At which biaxial strain in the (001) plane does the minimum direct gap of HfSi2GeO8 (I-4m2) come to 3.80 eV? The tolerance is 0.01 eV. Runs are done with PBE0@PBE in GPAW. The crystal structures were relaxed beforehand with PBE. The available settings are -1.6, -0.8, 0, +0.8 and +1.6 %. No others can be run.

The first run is at +0.8 %. It gives 3.55 eV.

Below target. With one point the trend is unknown, so 0 % is tried next. Result: 3.62 eV.

By a straight line through the last two results, the target lies near -2.06 %. -1.6 % is the closest setting available. It yields 3.79 eV.

The value is within the tolerance. The target was 3.80 eV. Runs made: three runs.